Runs with PBE in the unnamed plane-wave code are used to find the biaxial strain in the (001) plane at which TlI (rock salt) reaches a density of 6.139 g/cm³. A deviation of up to 0.008 g/cm³ is accepted. Runs are possible only at -0.5, 0, +0.5 and +1 %.

The first run, at 0 %, gives 6.081 g/cm³. The current value is too low. The next setting follows from physics, because stretching a crystal usually lowers its density. We choose -0.5 %. It yields 6.134 g/cm³. The run at -0.5 % gives 6.134 g/cm³, which meets the target of 6.139 g/cm³. The search took two runs.